### Finding the share of Pb replaced by Ba at which PbSO3 (Pnma) reaches a chosen formation energy

Calculations with PBEsol in GPAW are used to find out which share of Pb replaced by Ba brings the formation energy of PbSO3 (Pnma) to -2.2322 eV/atom, to within 0.0500 eV/atom. It should be kept in mind that runs are possible only at 0, 25, 50, 75 and 100 %.

Starting at 50 %, the calculated value is -1.7928 eV/atom.

This is higher than the target. To see which direction helps, a second run is made at 100 %, with a result of -2.2506 eV/atom. With this value inside the tolerance, the search is finished.